### Biaxial strain in the (0001) plane required for a target volume per atom in SrAlSiH (P3m1)

Target: a volume per atom of 17.15 Å³ for SrAlSiH (P3m1), within 0.02 Å³. Parameter: biaxial strain in the (0001) plane. Method: PBEsol+D3(BJ) in VASP. Permitted settings for the runs: -2.25, -1.5, -0.75 and 0 %.

A first calculation at 0 % yields 17.57 Å³. Stretching a crystal usually gives it more volume, and the value so far is too high. The next run accordingly uses -1.5 % and yields 17.30 Å³. A linear estimate from the last two points puts the target near -2.33 %. The run at -2.25 %, the closest available setting, gives 17.16 Å³. This is within the tolerance, and the search ends.